**The band gap across crystals of space group C2/m: a search for one value**

Our goal is a band gap of 3.5 eV, within 0.2 eV, among 11 crystals of space group C2/m. We compute the band gap of one candidate after another with HSE06 in VASP. PBEsol supplies the relaxed structures on which these calculations rest.

Our starting point is the mean atomic mass of each candidate, listed below.

```
candidate	mean atomic mass (u)
LiO	11.5
Zr3HfO8	48.3
Ta2O5	63.1
ZrHfMo4O16	41.3
AlIn3Cu4O8	47.1
GaInO3	46.5
TaCd2N3	74.6
Ta2ZnCd3N6	70.7
SnSiO4	35.1
AlRuBi2O6	64.2
InCu7O4	52.0
```

For crystals of space group C2/m, earlier results link a higher mean atomic mass to a smaller band gap in most cases. We let this steer the search.

First we calculate AlIn3Cu4O8, which gives a band gap of 1.9 eV.

We need a higher value, so we choose SnSiO4, with a lower mean atomic mass of 35.1 u. Its result is 4.1 eV.

Linear estimate: a mean atomic mass of about 38.4 u. Among the remaining crystals, ZrHfMo4O16 (41.3 u) comes nearest, and its result is 4.2 eV.

The value for ZrHfMo4O16 departs from the target, against expectation. We keep in mind that the mean atomic mass is only a guide, and go on. Since the value lies above the target, we move to a higher mean atomic mass and take GaInO3, at 46.5 u. It yields 3.5 eV.

The result lies within the tolerance of the target, which makes this the crystal we seek.